The question is which biaxial strain in the (001) plane gives SiGe3O8 (Cmmm) a static permittivity of 17.3, allowing a deviation of 0.2. I answer it with VASP 6.6.1, at the PBEsol level. I can only run calculations at the following settings: 0, +1, +2 and +3 %.

At +1 % the result is 14.0. Too low. To find the direction I need a second point, and at 0 % I obtain 13.2. The last step went the wrong way, so I turn to +3 %, on the other side. It gives 17.3. With this value inside the tolerance, the search is complete after three runs.